The search is among 14 crystals of space group R3m that contain antimony. The target is a mean nearest-neighbour distance of 2.758 Å, within 0.020 Å. Calculations are made singly, with LDA in SIESTA 5.4.2. For each candidate, the mean atomic mass is known in advance. The values are as follows.

| candidate | mean atomic mass (u) |
|---|---|
| AlBSb2 | 70 |
| In2SbAs | 107 |
| Al5Ga2Sb2As5 | 64 |
| GeSnSb2 | 109 |
| Al5In2Sb2As5 | 70 |
| Sb2Te2Se | 116 |
| ZnSnSb2 | 107 |
| Ga4InSb3As2 | 91 |
| MgGeSb2 | 85 |
| In2SbP | 96 |
| GeSb2Te4 | 118 |
| B2SbAs | 55 |
| BiSbAsN | 105 |
| SrLi3AuSb2 | 78 |

Earlier results are available for crystals of space group R3m that contain antimony. They show that those with a higher mean atomic mass mostly have a larger mean nearest-neighbour distance, and the candidates are chosen accordingly.

1. First, Al5In2Sb2As5 is calculated. The result is 2.519 Å.
2. Too low a value is found. Next comes Ga4InSb3As2, whose mean atomic mass is higher, at 91 u. The result is 2.559 Å.
3. The result is too low. A higher mean atomic mass is therefore sought. GeSnSb2 is chosen (109 u), and it gives 2.766 Å.

The target of 2.758 Å is met by this crystal. The search stops here.